Using UPET with PET-OMat-S, we determined which pressure brings the lattice parameter b of AuPd2 (Cmcm) to 12.0572 Å, allowing a deviation of 0.0100 Å. Runs are available at 0, 2, 4 and 8 GPa and at no other settings.

We began at 0 GPa, which yields 12.1154 Å.

Because pressure usually shortens the lattice parameters, a result that is too high points towards 4 GPa. The calculation at that setting gives 12.0082 Å.

From the last two runs, a linear estimate puts the target at approximately 2.2 GPa. At 2 GPa, the closest available setting, the value is 12.0587 Å.

This meets the target within the tolerance, and the search is therefore complete.